Solution: a crystal among crystals that contain hafnium with a set bulk modulus

Among 15 crystals that contain hafnium, we look for one with a bulk modulus within 6.00 GPa of 149.74 GPa. Calculations with PET-OMAD-S in UPET are run for one candidate at a time.

The mean nearest-neighbour distance of the candidates, from earlier calculations, is as follows.

| candidate | structure | mean nearest-neighbour distance (Å) |
|---|---|---|
| Hf3Sn3N8 | R-3m | 2.114 |
| ZrHfN2 | Pmmn | 2.248 |
| HfAlPd2 | P6_3/mmc | 2.628 |
| ZrHfN2 | P4/mmm | 2.261 |
| Hf4C3O | Cmmm | 2.266 |
| Hf5TaCN5 | P3m1 | 2.233 |
| Zr2HfNbN4 | Cmmm | 2.235 |
| CaLi2HfSn4 | P4/mmm | 3.070 |
| HfTi3Si2Ge2 | Pm | 2.533 |
| Zr3Hf3N8 | Imm2 | 2.105 |
| HfTiRuN3 | P3m1 | 2.139 |
| HfTiTaN3 | P-3m1 | 2.168 |
| Hf3NbN4 | Cmmm | 2.223 |
| HfGeSe | P4/nmm | 2.714 |
| HfGaHg | P-6m2 | 2.756 |

For crystals that contain hafnium, earlier results show that mean nearest-neighbour distance and bulk modulus mostly move in opposite directions: a larger mean nearest-neighbour distance usually means a lower bulk modulus. The choice follows from this.

For the first candidate, Hf5TaCN5, the calculation gives 261.46 GPa. To bring the value down, we pick a crystal whose mean nearest-neighbour distance is larger: HfGeSe, at 2.714 Å. The result is 113.43 GPa. The linear estimate from the last two results is a mean nearest-neighbour distance of about 2.596 Å. Of the crystals left, HfAlPd2, at 2.628 Å, is nearest, and it gives 152.03 GPa. The search is therefore complete after three runs, and this crystal is the answer.